**On the biaxial strain in the (001) plane required for a given Fermi velocity in TaIr3 (Cu3Au type)**

At which biaxial strain in the (001) plane does the Fermi velocity of TaIr3 (Cu3Au type) reach 5.87 ×10⁵ m/s, within 0.01 ×10⁵ m/s? This was determined by PBEsol calculations in VASP 6.6.1. Only the following settings can be computed: 0, +0.75, +1.5 and +2.25 %.

Starting at 0 %, the calculation returns 6.13 ×10⁵ m/s. With the first run at the outermost setting and its value too high, only settings on the opposite side are left to consider. The next run, at +0.75 %, gives 6.07 ×10⁵ m/s.

Since the last change was in the correct direction but insufficient, +1.5 % is tried next and yields 5.99 ×10⁵ m/s. A linear estimate from the last two results places the target near +2.62 %, so the next run is made at +2.25 %, yielding 5.87 ×10⁵ m/s. As this lies within the tolerance around the target value, 5.87 ×10⁵ m/s, the search stops here after four runs.